The question here is at which shear strain between [1-100] and [11-20] the mean nearest-neighbour distance of CdPTe3 (R-3) reaches 2.5460 Å, within 0.0006 Å. We answer it with rev-vdW-DF2 calculations in VASP. The available settings are limited to 0, +1.8, +3.6 and +5.4 %.

The first run, at +1.8 %, gives 2.5421 Å. Too low so far. To see which way the value moves, we make a second run at +3.6 %, which gives 2.5383 Å. A linear estimate from the last two runs points to about 0.0 %. The nearest setting we can use is 0 %, and it gives 2.5459 Å. The result falls within the tolerance, so the search is finished after three runs.